## Adjusting the share of In replaced by Al to give In2CuAuTe4 (I-4) a chosen lattice parameter a

The question here is at which share of In replaced by Al the lattice parameter a of In2CuAuTe4 (I-4) reaches 8.8798 Å, within 0.0100 Å. Calculations with PET-OMat-S in UPET answer it. Keep in mind that we can only run the calculations at 0, 25, 50, 75 and 100 %, so the answer has to be one of those settings.

I started at 75 %, which gives 8.8195 Å.

The value is too low, but a single run cannot show which way the setting should change. A second run at 50 % gives 8.8796 Å.

This result is within the tolerance, which ends the search.